## Adjustment of pressure to reach a target lattice parameter c in YNbO4 (I-4m2)

The question considered here is the pressure at which YNbO4 (I-4m2) attains a lattice parameter c of 10.8008 Å, with a tolerance of 0.0200 Å. Calculations with PET-MAD-S 1.6+D3(BJ), carried out in UPET 0.3.1, are used to answer it. Calculations are available only at 0, 4, 8 and 12 GPa.

A first calculation at 8 GPa yields 10.6894 Å. Pressure usually shortens the lattice parameters, as is known. As the value so far is too low, the search continues with 0 GPa, which produces 10.9418 Å. A linear estimate from the last two runs places the target at about 4.5 GPa. The run is made at 4 GPa, the nearest available setting, and gives 10.8140 Å. With this result inside the tolerance, the search is complete after three runs.

A complete list of the runs, in the order in which they were made, is given in the table below.

| pressure (GPa) | c (Å) |
|---|---|
| 8 | 10.6894 |
| 0 | 10.9418 |
| 4 | 10.8140 |